A target mean nearest-neighbour distance among crystals of space group I4/mmm that contain germanium

Among 9 crystals of space group I4/mmm that contain germanium, we look for one with a mean nearest-neighbour distance of 2.488 Å within 0.010 Å, calculating the mean nearest-neighbour distance with PBE in CP2K 2026.2 for one candidate at a time.

The table below lists the known mean atomic mass of every candidate.

| candidate | mean atomic mass (u) |
|---|---|
| W2Ge | 146.77 |
| CoNi2Ge6 | 68.01 |
| CaCo2Ge2 | 60.64 |
| LaMn2Ge2 | 78.81 |
| GeBi4 | 181.71 |
| MoGe2 | 80.40 |
| TaGe2 | 108.74 |
| YRh2Ge2 | 88.00 |
| TaNiGe2 | 96.23 |

Earlier results for crystals of space group I4/mmm that contain germanium show that those with a higher mean atomic mass mostly have a larger mean nearest-neighbour distance. This guides the choice of candidates.

1. The first candidate is YRh2Ge2, and its mean nearest-neighbour distance comes out as 2.614 Å.
2. The result is too high. A lower mean atomic mass points to CoNi2Ge6, with 68.01 u, and the calculation gives 2.482 Å.

The result matches the target within the tolerance, which identifies this crystal as the one sought.